The aim is to find the biaxial strain in the (100) plane at which Zn2GaCuTe4 (I-42m) has a density of 5.59 g/cm³ within 0.01 g/cm³, using MACE-MPA-0 calculations in MACE. Runs are available only at -1.6, -0.8, 0, +0.8 and +1.6 %.

The first run, at 0 %, gives 5.51 g/cm³. The last result is too low. Given that stretching a crystal usually lowers its density, the search continues with −0.8 %. The result there is 5.55 g/cm³. The last two results, joined by a straight line, point to about −1.60 %. We run the nearest available setting, −1.6 %, and obtain 5.59 g/cm³. The search is complete after three runs, since this value is within the tolerance.